To find a shear modulus of 29.7 GPa, within 2.0 GPa, among 10 crystals of three elements, we evaluate the candidates one at a time with SevenNet-0 in SevenNet. Earlier calculations supply the mean nearest-neighbour distance for all candidates, and the table below lists them.

```
candidate	structure	mean nearest-neighbour distance (Å)
In3As2P	C222_1	2.6129
Nb3VO8	Cmmm	2.0278
NdHS	P4/nmm	2.5993
Ti3InO6	R3	1.9970
ZrZnO3	R-3	2.0647
Nb2AsP	Imm2	2.5690
Mg3GaN	Pm-3m	2.3527
ZnCdO2	R3m	2.0524
Mn3CdTe4	P-3m1	2.8922
In2Pd3Bi2	C2/m	2.7999
```

Among crystals of three elements, a larger mean nearest-neighbour distance mostly goes with a lower shear modulus, as earlier results show. The search uses this to pick candidates. The first candidate is Ti3InO6, and its shear modulus is 45.7 GPa. To bring the result down, the next candidate is Mg3GaN, whose mean nearest-neighbour distance of 2.3527 Å is larger. It gives 20.0 GPa. The result falls short of the target. We turn to a crystal with a smaller mean nearest-neighbour distance, ZrZnO3 with 2.0647 Å, and obtain 28.8 GPa. This crystal is the one the search looks for, so the search ends.